The question addressed is which pressure brings the lattice parameter c of Sr2TiPbO6 (P4/mmm) to 4.043 Å, within 0.003 Å. Answers are obtained from PBEsol calculations carried out in GPAW. Within this study, a crystal can be evaluated at 0, 2.5, 5 and 7.5 GPa only.

The initial setting is 0 GPa. This gives 4.084 Å. The result up to this point is too high. Given that pressure usually shortens the lattice parameters, the setting 2.5 GPa is examined next. It gives 4.062 Å.

A straight line through the last two results reaches the target at about 4.7 GPa. The nearest available setting, 5 GPa, gives 4.042 Å. This agrees with the target of 4.043 Å within the tolerance, and the search ends after three runs.

The runs described above are listed below in the order in which they were carried out.

| pressure (GPa) | c (Å) |
|---|---|
| 0 | 4.084 |
| 2.5 | 4.062 |
| 5 | 4.042 |